Tuning the volume per atom of Zn6Te2Se3S (P3m1) by pressure

Zn6Te2Se3S (P3m1): which pressure gives a volume per atom of 24.0 Å³, to within 0.1 Å³? Calculations with optB88-vdW in SIESTA should answer this. We are restricted to 0, 1.5, 3 and 4.5 GPa. Any other setting cannot be run.

Starting at 0 GPa gives 24.6 Å³. The result is too high, and pressure lowers the volume per atom. Moved to 3 GPa accordingly, which gives 23.5 Å³. From a linear estimate the target lies at about 1.6 GPa. The run at 1.5 GPa, as near as is available, gives 24.0 Å³. This is close enough to 24.0 Å³, so the search ends here, after three runs.